Which biaxial strain in the (001) plane brings Nb3AsP2 (C2) to the wanted density?

This report tracks a search: we vary the biaxial strain in the (001) plane for Nb3AsP2 (C2) until its density reaches 6.809 g/cm³ within 0.020 g/cm³, calculating with r2SCAN in VASP 6.6.1. At present the workflow accepts just the settings -1.6, -0.8, 0, +0.8 and +1.6 %.

We begin with a run at -0.8 %, which gives 7.076 g/cm³. The current value is too high, and stretching a crystal usually lowers its density. The next run therefore uses 0 % and returns 6.987 g/cm³. Drawing a straight line through the last two results, we expect the target at about +1.60 %. The closest setting we can use is +1.6 %, which gives 6.815 g/cm³. The value is close enough to 6.809 g/cm³, so no further runs follow.